Searching crystals that contain zinc for a target Debye temperature

Among 16 crystals that contain zinc, we look for one with a Debye temperature of 298.04 K, within 6.00 K. Each candidate is calculated in turn with Stillinger-Weber in LAMMPS 22 Jul 2025. Each candidate's mean atomic mass is already available, as listed here.

| candidate | structure | mean atomic mass (u) |
|---|---|---|
| Zn4TeSe3 | Pmm2 | 78.25 |
| Zn5HgTe3S3 | P3m1 | 83.87 |
| Zn4Cd6Te3SeS6 | P1 | 79.51 |
| ZnHg3Se4 | P-43m | 122.88 |
| Zn5Cd3S8 | P3m1 | 57.54 |
| Zn3HgTe2S2 | P3m1 | 89.51 |
| Zn3HgTe3S | Pmm2 | 101.45 |
| Zn4TeSe2S | I-42m | 72.39 |
| Zn4TeSe2S | Amm2 | 72.39 |
| Zn6TeSeS4 | P3m1 | 60.59 |
| Zn5Se4S | I-4m2 | 67.48 |
| ZnCd5SeS5 | P31m | 72.23 |
| ZnTe | R3m | 96.49 |
| Zn2Cd3Te2Se2S | Cm | 91.32 |
| ZnCd2HgTe4 | P3m1 | 125.15 |
| ZnHg2Se3 | I-4m2 | 117.25 |

Among crystals that contain zinc, a higher mean atomic mass has mostly gone with a lower Debye temperature in earlier results, and the search uses this.

We begin with Zn3HgTe2S2. Its Debye temperature comes out as 251.74 K. Since the value falls short of the target, ZnCd5SeS5 follows, with a lower mean atomic mass of 72.23 u. It yields 323.29 K. A straight line through the last two results puts the target at a mean atomic mass of about 78.33 u. Of the remaining candidates, Zn4TeSe3 comes nearest, with 78.25 u, and it gives 281.54 K. The last value is too low. A lower mean atomic mass points to Zn4TeSe2S (I-42m), at 72.39 u, which gives 297.43 K. This result lies within the tolerance, which identifies the crystal being searched for.